It is to be found which of 13 crystals that contain aluminium reaches a formation energy of −1.3672 eV/atom to within 0.0900 eV/atom. For this, r2SCAN calculations in VASP are run on one candidate at a time.

The following table lists the mean nearest-neighbour distance of the candidates, taken from earlier calculations.

```
candidate	structure	mean nearest-neighbour distance (Å)
AlCuPt2	I4/mmm	2.6383
La2AlCu3O6	C2/m	1.9298
AlCd2CuSe4	I-4	2.4712
Al3Ga2As5	R3m	2.4548
Al3Cu5	Cmmm	2.5033
Al3Mo3Si2Ge	C2	2.5796
Sc2AlIn3N6	Pm	2.2156
AlInB2Sb4	P-4m2	2.4580
Al2Pd3	I4/mmm	2.5600
SrTiAl2O6	I-42m	1.9578
AlIn4Sb4As	R-3m	2.9189
AlGa3SbP3	Pmm2	2.4135
YAl3N4	Pmmm	2.0710
```

Earlier results for crystals that contain aluminium show that those with a larger mean nearest-neighbour distance mostly have a higher formation energy. This trend is used to guide the choice of candidates.

A first calculation was made for Al3Mo3Si2Ge, giving −0.3594 eV/atom.

Since the result was too high, AlGa3SbP3 was chosen next for its smaller mean nearest-neighbour distance of 2.4135 Å. A value of −0.4467 eV/atom was obtained.

The last result lies above the target, which points to a crystal with a smaller mean nearest-neighbour distance. YAl3N4, at 2.0710 Å, produces −1.3293 eV/atom.

The target is reached with YAl3N4, whose result is −1.3293 eV/atom, after three runs.